The task is set for WMo2N3 (Cmc2_1). At which biaxial strain in the (001) plane does its density come to 11.753 g/cm³, within 0.020 g/cm³? Calculations with PET-OMAD-S in UPET are used to answer this. No settings other than -0.75, 0, +0.75 and +1.5 % can be used for the runs.

The first run is made at +1.5 %. It gives 11.523 g/cm³.

The present value is too low. The side to search is set by a known relation: stretching a crystal usually lowers its density. Accordingly 0 % is used. It yields 11.745 g/cm³.

With this, the tolerance is met after two runs. No further runs are made.